**Adjustment of pressure toward a set density for Hg4Sn2TeS5 (P3m1)**

At which pressure does the density of Hg4Sn2TeS5 (P3m1) come to 8.00 g/cm³, within 0.01 g/cm³? This was answered with r2SCAN calculations in VASP. Runs were possible only at 0, 0.5, 1 and 2 GPa.

A first calculation at 0 GPa returned 7.95 g/cm³. The value so far was too low. Since pressure raises the density, the next run used 0.5 GPa, which gave 8.01 g/cm³.

This was close enough to 8.00 g/cm³ to end the search. In total it took two runs. By interpolation, the exact target of 8.00 g/cm³ lay at about 0.417 GPa.